**Crystals of space group Pm that contain nitrogen: a search by band gap**

We look for a crystal with a band gap of 3.7 eV, allowing 0.2 eV. There are 11 candidates, all crystals of space group Pm that contain nitrogen. The calculations use r2SCAN in the unnamed plane-wave code, one candidate at a time. Earlier calculations provide the mean nearest-neighbour distance. The table shows it for each candidate.

```
candidate       mean nearest-neighbour distance (Å)
YScAlGaN4                                    1.9716
ZrSi2N4                                      1.7881
Al2Ga4In2As5N3                               2.1422
Sc3Al5N8                                     1.9244
Ta2WCN2                                      2.0757
AlIn3N4                                      2.0208
W3Mo5N8                                      2.1528
Al2GaBN4                                     1.7383
ZrSi2Ge3N8                                   1.7907
Y2ScIn3N6                                    2.1741
Zr2As3S12N                                   2.1039
```

The rule for crystals of space group Pm that contain nitrogen is simple. A larger mean nearest-neighbour distance mostly comes with a smaller band gap. So mean nearest-neighbour distance guides the search.

The calculation for YScAlGaN4 comes first. It gives a band gap of 2.2 eV. The result is below the target. We pick a crystal with a smaller mean nearest-neighbour distance. This is ZrSi2Ge3N8, at 1.7907 Å. It gives 2.8 eV. Below the target. The next candidate, Al2GaBN4, has a smaller mean nearest-neighbour distance of 1.7383 Å. It gives 3.9 eV. So this is the crystal we wanted. It meets 3.7 eV.